Locating a target volume per atom for Ti3GeO8 (R3m) by varying the share of Ti replaced by Sn

At what share of Ti replaced by Sn does the volume per atom of Ti3GeO8 (R3m) come to 27.678 Å³, within a tolerance of 0.200 Å³? This is settled by calculations at the MACE-MPA-0 level in MACE 0.3.16. Calculations are, however, available only at 0, 33.3, 66.7 and 100 %, so the answer must be drawn from these settings alone.

We begin at 0 %, which gives 23.963 Å³. At the extreme setting tried first, the value came out too low. This leaves only the settings on one side of it, and of these 66.7 % is the next to be tried, yielding 26.504 Å³.

Drawing a straight line through the two most recent results, one expects the target at roughly 98 %. At 100 %, the nearest available setting, the value is 27.665 Å³. The result lies within the tolerance, so no further runs are needed.